The question is which of 9 crystals of space group P-4m2 has a formation energy of −0.2422 eV/atom, within 0.0200 eV/atom. The formation energy is calculated with HSE06 in VASP, one candidate at a time. Earlier calculations have already provided the volume per atom of every candidate, summarised in the table that follows.

```
candidate    volume per atom (Å³)
B2AsP                      12.514
AlAgSe2                    24.726
Al3CuAs2Se2                22.365
AlAgTe2                    30.773
AlAgS2                     21.297
Al3CuAs2S2                 20.689
Si3SnO8                    19.266
In2BiAs                    33.164
In3CuP2Te2                 27.959
```

The choice is guided by earlier results for crystals of space group P-4m2, in which the volume per atom and the formation energy mostly rise together. First to be calculated is AlAgSe2, which comes out at −0.7394 eV/atom. As the result is too low, the search moves to a larger volume per atom and takes AlAgTe2 (30.773 Å³), which comes out at −0.4685 eV/atom. That is too low, so a crystal with a larger volume per atom is chosen next: In2BiAs, whose volume per atom is 33.164 Å³. It gives −0.1719 eV/atom. The search ends here without a match. Taken together, the results so far and the rule that guided the search place the volume per atom of the wanted crystal between 30.773 Å³ and 33.164 Å³, yet none of the untried candidates falls in that range. The closest value found was that of In2BiAs, at −0.1719 eV/atom.